Target mean nearest-neighbour distance of InTe (single layer): scan over biaxial strain in its plane

We searched for the biaxial strain in its plane that brought the mean nearest-neighbour distance of InTe (single layer) to 2.8513 Å, within 0.0010 Å, using PBE calculations in Quantum ESPRESSO. Only the settings -2, -1, 0, +1 and +2 % were accessible to the calculations.

The search began with a run at -2 % and a result of 2.8381 Å. So far the value had been too low. It is established that stretching a crystal usually moves its atoms apart, so -1 % was chosen for the next run, and it gave 2.8447 Å. From the last two runs, a linear estimate placed the target near 0.0 %. We used the closest available setting, 0 %, and obtained 2.8513 Å. With this result inside the tolerance, the search was complete after three runs.

The table below lists all runs described above, in the order in which they were made.

| strain (%) | mean nearest-neighbour distance (Å) |
|---|---|
| -2 | 2.8381 |
| -1 | 2.8447 |
| 0 | 2.8513 |